We searched for the biaxial strain in the (100) plane that gave AlGaCo2 (P4/mmm) a maximum zone-centre phonon frequency without LO shift of 338.5 cm⁻¹, within 0.9 cm⁻¹. The calculations used PBE in VASP. Runs were possible only at -0.8, 0, +0.8 and +1.6 %.

A first run at -0.8 % came out at 356.0 cm⁻¹. The first run sat at the edge of the available settings, and its value came out too high. That left one side to search. 0 % came next and gave 351.3 cm⁻¹. A straight line through the last two runs reached the target at about +2.18 %. The nearest available setting was +1.6 %. It gave 338.3 cm⁻¹. That fell within the tolerance. No further run was needed.